The question was which share of Ni replaced by Pt gave ScNi (CsCl type) a density of 7.98 g/cm³, within 0.30 g/cm³. It was answered with calculations using LDA in Quantum ESPRESSO 7.5. Runs were possible only at the following settings: 0, 33.3, 66.7 and 100 %.

Starting at 66.7 %, the calculated value was 10.00 g/cm³. The value was above the target. Since one run gave no direction, a second run followed at 100 %, giving 11.87 g/cm³. A straight line through the last two runs reached the target at about 31 %. The nearest setting available was 33.3 %, which gave 8.02 g/cm³. With the result within the tolerance around the target of 7.98 g/cm³, the search was complete after three runs.